## Selecting among crystals of space group P-3 by their volume per atom

Among 12 crystals of space group P-3, we look for one with a volume per atom of 21.25 Å³, within 0.60 Å³, calculating the volume per atom with MACE-MPA-0 in MACE 0.3.16 for one candidate at a time. The mean atomic mass is already known for every candidate and is listed below.

| candidate | mean atomic mass (u) |
|---|---|
| Ba3P6N8O6 | 35.0 |
| K2TeO3 | 42.3 |
| LaYCl6 | 55.1 |
| BaLi2MgAs2O8 | 32.4 |
| K3NaTe2O6 | 41.0 |
| CsSbP2O8 | 37.1 |
| K2Ge2Pb2O7 | 57.7 |
| TiTl2As2S6 | 72.6 |
| K2TiSb2S6 | 51.1 |
| KNa3Te2O6 | 38.3 |
| BaLi2MgP2O8 | 26.1 |
| Tl2SnAs2S6 | 79.1 |

Earlier results for crystals of space group P-3 show that those with a higher mean atomic mass mostly have a larger volume per atom, and we use this to guide the choice among them.

We begin with K2TiSb2S6, whose volume per atom comes out at 26.70 Å³.

Since the value is too high, the next candidate should have a lower mean atomic mass. We chose Ba3P6N8O6, with 35.0 u, and found 13.36 Å³.

A linear estimate from the two latest results points to a mean atomic mass around 44.5 u, and K2TeO3 (42.3 u) is the nearest candidate still left. It gives 21.13 Å³.

This meets the target of 21.25 Å³ within the tolerance, so the search ends with this crystal.